Finding a wanted minimum optical phonon frequency among crystals of space group Cmc2_1

The task is to find, among 13 crystals of space group Cmc2_1, a crystal whose minimum optical phonon frequency is 123 cm⁻¹ to within 4 cm⁻¹. I run MACE-MPA-0 calculations in MACE for one candidate after another. For each candidate, the mean nearest-neighbour distance is known from earlier calculations and is given here.

| candidate | mean nearest-neighbour distance (Å) |
|---|---|
| ScTaO4 | 1.97 |
| WP2 | 2.27 |
| Sc2ZrO5 | 2.06 |
| Ba2CaAs2 | 3.08 |
| Sc2SiO5 | 1.86 |
| Si2N2O | 1.68 |
| AlGaInN3 | 1.95 |
| Zn2CdTe3 | 2.72 |
| Al3As2P | 2.41 |
| Ba2PbAs2 | 3.06 |
| Ba2MgAs2 | 2.96 |
| Ge3N2O3 | 1.88 |
| Ge2N2O | 1.80 |

Among crystals of space group Cmc2_1, a larger mean nearest-neighbour distance mostly goes with a lower minimum optical phonon frequency, as earlier results show. This tells me which candidate to try.

I begin the search with Ge3N2O3 and obtain a minimum optical phonon frequency of 74 cm⁻¹.

The value falls short of the target, so I move to Ge2N2O, whose mean nearest-neighbour distance of 1.80 Å is smaller. The calculation gives 125 cm⁻¹.

So this is the crystal the search was after, and I stop here.